To find out at which biaxial strain in the (111) plane the volume per atom of Cs4SeS4 (P-43m) equals 38.5 Å³ within 0.1 Å³, a series of PBEsol runs was made in VASP. The available runs cover 0, +1.5, +3 and +4.5 %, and nothing in between or beyond.

Starting at 0 %, we get 36.8 Å³. So far the result is too low. We know that stretching a crystal usually gives it more volume, so the search moves to +3 %. That run gives 37.9 Å³. Going by a straight line through the last two runs, the target should be at about +4.6 %. Running at the nearest setting, +4.5 %, gives 38.5 Å³. This is close enough to the target of 38.5 Å³, and the search ends after three runs.